Screening crystals with the rock-salt structure by volume per atom

The aim is to find, among 10 crystals with the rock-salt structure, one whose volume per atom comes to 26.2 Å³, within 0.7 Å³. I ran PBE in the unnamed plane-wave code for one candidate at a time. For all candidates the mean atomic mass was known beforehand, as listed here.

| candidate | mean atomic mass (u) |
|---|---|
| PbTe | 167.40 |
| HgSb | 161.18 |
| InSe | 96.90 |
| TiTa | 114.41 |
| GdN | 85.63 |
| PtC | 103.55 |
| ZnIn | 90.10 |
| NaNb | 57.95 |
| CeSb | 130.94 |
| EuIr | 172.09 |

I chose candidates using a trend from earlier results for crystals with the rock-salt structure. Within this group, a higher mean atomic mass is mostly accompanied by a larger volume per atom.

I calculated CeSb first. The result was 32.8 Å³.

To bring the value down, I turned to a crystal with a lower mean atomic mass. That was InSe, at 96.90 u, which gave 25.9 Å³.

With this result within the tolerance, the search is over after two runs, and this is the crystal I was after.